The aim is to find the biaxial strain in the (001) plane at which GeO2 (rutile) has a density of 5.966 g/cm³, to within 0.020 g/cm³. Calculations use rigid-ion Morse in LAMMPS. Calculations can be done at -1.2, 0, +1.2 and +2.4 % only.

First run: 0 %, giving 6.159 g/cm³. The last result is too high, and stretching a crystal usually lowers its density. The next setting is +1.2 %. It yields 6.058 g/cm³.

From a straight line through the last two points, the target lies at about +2.3 %. The run at +2.4 % gives 5.956 g/cm³. This is within the tolerance, so the search ends.